Search for a target band gap among crystals that contain nitrogen

We search 11 crystals that contain nitrogen for a band gap of 3.596 eV, within 0.200 eV, calculating one candidate at a time with HSEsol in VASP 6.6.1. The crystal structures were relaxed beforehand with PBEsol.

The known mean atomic mass of the candidates is as follows.

```
candidate,structure,mean atomic mass (u)
Zr3HfN4,Pm-3m,63.5
Ga2PN,Pmn2_1,46.1
GaSbN2,P3m1,54.9
GaAlN2,P4/mmm,31.2
TiCdN2,R-3m,47.1
BN,wurtzite,12.4
Mg4VN4,P-43m,22.7
AlN,rock salt,20.5
ScAl4BN6,P3m1,20.6
VWN2,P4/mmm,65.7
Ge2N2O,Cmc2_1,37.9
```

The choice is guided by earlier results for crystals that contain nitrogen, in which a higher mean atomic mass mostly coincides with a smaller band gap. The first candidate is Mg4VN4, with a band gap of 0.000 eV. This is too low, so a crystal with a lower mean atomic mass is next: BN, with a mean atomic mass of 12.4 u. It gives 6.401 eV. From a straight line through the two latest results, the target corresponds to a mean atomic mass of roughly 16.9 u. Among the remaining crystals, AlN (20.5 u) is closest. Its result is 5.874 eV. The result exceeds the target. The next candidate therefore has a higher mean atomic mass: ScAl4BN6 (20.6 u), which gives 3.545 eV. The crystal matches the target value 3.596 eV within the tolerance, which ends the search.